Tuning the density of Sb2Te3 (R-3m) by biaxial strain in the (0001) plane

Objective: find the biaxial strain in the (0001) plane at which the density of Sb2Te3 (R-3m) reaches 6.92 g/cm³ within 0.02 g/cm³. Each run is a PBE+D3(BJ) calculation in Quantum ESPRESSO 7.5. Runs are available only at the following settings: -4.5, -3, -1.5 and 0 %.

The initial calculation at -3 % yields 6.82 g/cm³. The current result is too low. It is known that stretching a crystal usually lowers its density. Accordingly, -4.5 % is chosen next. Result: 6.93 g/cm³. This value lies within the tolerance around the target of 6.92 g/cm³, so the search stops here. An interpolated estimate for reaching exactly 6.92 g/cm³ is -4.36 %.